We determine, with LDA calculations in GPAW, the pressure that brings the minimum direct gap of BiVO4 (I4_1/amd) to 2.085 eV within 0.020 eV. All calculations start from structures relaxed with PBEsol. The available settings are limited to 0, 3, 6, 9 and 12 GPa.

The search begins at 0 GPa, with a result of 2.434 eV.

The value from the first run, at the end of the range, is too high. The search therefore continues on the one remaining side with 6 GPa, which yields 2.193 eV.

Drawing a straight line through the last two results gives about 8.7 GPa for the target. We use 9 GPa, the nearest available setting, and obtain 2.085 eV.

This run is within the tolerance, and the search concludes after three runs.